# Finding the strain along [001] under uniaxial stress that gives ZnPt6Sn (P4/mmm) a set transverse strain

Using PBEsol in SIESTA 5.4.2, we searched for the strain along [001] under uniaxial stress giving a transverse strain of -0.93 % for ZnPt6Sn (P4/mmm), to within 0.09 %. Only the settings -2.4, -1.2, +1.2 and +2.4 % were accessible to the calculations.

The first run, at -1.2 %, gave 0.44 %. The value was too high. Since a crystal that is stretched in one direction usually shrinks across it, the next run used +2.4 %, which gave -0.88 %. This met the target of -0.93 % within the tolerance after two runs in total.